I want the uniaxial strain along x at which WS2 (P6_3/mmc) has a shortest interatomic distance of 2.386 Å, to within 0.001 Å. The runs are PBEsol calculations in the unnamed plane-wave code. Runs are possible at -3, -2.4, -1.8, -1.2, -0.6 and 0 % only, so I have to work with those points.

The first setting I try is 0 %. Result: 2.389 Å. The last result is too high, and stretching a crystal usually moves its atoms apart. I therefore chose -0.6 % as the next setting. Result: 2.386 Å. -0.6 % meets the target: 2.386 Å, after two runs.